To find a crystal among 9 crystals that contain aluminium with a formation energy of -0.0991 eV/atom (within 0.0100 eV/atom), candidates were calculated one after another at the MACE-MPA-0+D3(BJ) level using MACE 0.3.16. Earlier calculations provide the mean nearest-neighbour distance for every candidate, as summarized below.

```
candidate	structure	mean nearest-neighbour distance (Å)
Al4GaSb5	Imm2	2.66
AlB5P2N4	Amm2	1.54
Al6GaSb7	R3m	2.66
AlGaIn3Sb5	R3m	2.72
ScAlN2	I4_1/amd	2.03
Al4GaSb4P	R3m	2.56
Al2In2Sb3P	Pmm2	2.56
Al2GaInP4	Pmm2	2.38
Al2Ga3As4P	R3m	2.43
```

Earlier results for crystals that contain aluminium show that those with a larger mean nearest-neighbour distance mostly have a higher formation energy. This guides the choice among the candidates. We began with AlB5P2N4, whose formation energy comes out as -0.4163 eV/atom. With the result below the target, we turned to ScAlN2, whose mean nearest-neighbour distance of 2.03 Å is larger, and found -1.6530 eV/atom. Contrary to the rule of thumb, the result for ScAlN2 moved away from the target, which shows that the mean nearest-neighbour distance alone does not determine the outcome. Being too low, this led us to a candidate with a larger mean nearest-neighbour distance, namely AlGaIn3Sb5 (2.72 Å), for which the calculation gives -0.0489 eV/atom. With the result above the target, we turned to Al4GaSb5, whose mean nearest-neighbour distance of 2.66 Å is smaller, and found -0.0925 eV/atom. Since this lies within the tolerance, this crystal is the one that was looked for, and four runs were needed in all.